Calculations with PBEsol in the unnamed plane-wave code are used to determine the thickness of a film with (11-20) faces at which HfNbCN (R3m) has a work function of 3.413 eV, to within 0.020 eV. Calculations are available only at the following settings: 4.8, 6.3, 7.9 and 9.5 Å.

Starting at 6.3 Å, the result is 3.666 eV. The value lies above the target. Since one run alone cannot show the direction, we try 7.9 Å next and obtain 3.481 eV. That moved toward the target without reaching it. Continuing in the same direction to 9.5 Å gives 3.407 eV. That result is close enough to the target, so no further runs are needed. In total the search took three runs.